The question is which share of Si replaced by Ru brings the lattice parameter c of Si2N2O (Cmc2_1) to 4.883 Å, within 0.003 Å. Calculations with HSE06 in the unnamed plane-wave code answer it. The available settings are 0, 6.25, 12.5 and 25 %. No others can be run.

At 25 %, the first result is 4.924 Å. The first setting lay at the edge of the range. The resulting value was too high. The search could only continue in one direction. It continued with 6.25 %. The value there is 4.873 Å. Fitting a straight line to the last two points puts the target at about 9.9 %. The run at 12.5 %, the nearest option, gives 4.885 Å. The value falls inside the tolerance. The search took three runs in all.

The runs are collected below. They are listed in the order they were carried out.

| share replaced (%) | c (Å) |
|---|---|
| 25 | 4.924 |
| 6.25 | 4.873 |
| 12.5 | 4.885 |